Finding the pressure that gives InN (zinc blende) a chosen mean nearest-neighbour distance

The goal here is to find the pressure at which InN (zinc blende) has a mean nearest-neighbour distance of 2.143 Å, within 0.003 Å. We answer this with r2SCAN, using the unnamed code. You may choose only among 0, 5, 10 and 15 GPa, since no other settings can be run.

The first run, at 0 GPa, gives 2.165 Å. We know that pressure usually brings the atoms closer together. With the current value too high, this points to 5 GPa as the next setting, which gives 2.141 Å. Since this is close enough to 2.143 Å, the search is complete. For exactly 2.143 Å, interpolation between the runs gives a setting of about 4.58 GPa.